The aim is to locate the strain along [100] under uniaxial stress for which Li2ZnCdP2 (P-4m2) has a volume per atom of 17.67 Å³, accurate to 0.02 Å³, and GPAW calculations at the PBE level serve this purpose. In practice this question can only be addressed at -2, -1, 0, +1 and +2 %, since these are the only settings at which runs are possible.

The search begins at -1 %, where the result is 17.37 Å³.

The result so far was too low, and since stretching a crystal usually gives it more volume, the next run used +1 %, which gave 17.58 Å³.

A straight line through the last two runs reaches the target at about +1.9 %, and the nearest available setting, +2 %, gives 17.68 Å³.

The result is therefore close enough to the target, and the search concluded after three runs.